At which pressure does the minimum optical phonon frequency of AgGaS2 (I-42d) reach 28.63 cm⁻¹, within 0.90 cm⁻¹? We answer this with PBEsol calculations in the unnamed plane-wave code. The settings available for the runs are 0, 1, 2 and 4 GPa, and no others.

Run one is at 0 GPa. It gives 34.96 cm⁻¹.
The value from the first run, made at the extreme setting, is too high. With only one direction left, we take 1 GPa next. The result is 31.89 cm⁻¹.
The linear estimate from the last two runs puts the target near 2.1 GPa. We run at 2 GPa, the closest setting available, and get 28.24 cm⁻¹.
That result is close enough to the target of 28.63 cm⁻¹, and we stop after three runs.

The table below lists all runs described above, in the order in which they were made.

\begin{tabular}{lr}
\hline
pressure (GPa) & min. optical phonon at Γ (cm⁻¹) \\
\hline
0 & 34.96 \\
1 & 31.89 \\
2 & 28.24 \\
\hline
\end{tabular}